Worked example: choosing from crystals of space group R-3c by band gap

Here we search 8 crystals of space group R-3c for a band gap of 2.474 eV, allowing 0.100 eV either way. Every calculation is an HSE06 run in VASP, made for one candidate before moving on. The crystal structures had been relaxed beforehand with PBE.

The known mean atomic masses of the candidates are these.

| candidate | mean atomic mass (u) |
|---|---|
| Sc2O3 | 28 |
| ScF3 | 25 |
| DyAlO3 | 47 |
| LuCrO3 | 55 |
| TaCuO3 | 58 |
| AlBiO3 | 57 |
| YGaO3 | 41 |
| In2O3 | 56 |

In earlier results for crystals of space group R-3c, those with a higher mean atomic mass have mostly had a smaller band gap, so we choose candidates with this in mind. We begin with ScF3, and its band gap is found to be 8.655 eV. The result is above the target. The next candidate should have a higher mean atomic mass, and TaCuO3, at 58 u, gives 1.975 eV. Drawing a straight line through the two most recent results, we expect the target near a mean atomic mass of 56 u. The closest remaining candidate is In2O3, at 56 u, which yields 2.445 eV. That matches the target of 2.474 eV, so this crystal is the one sought.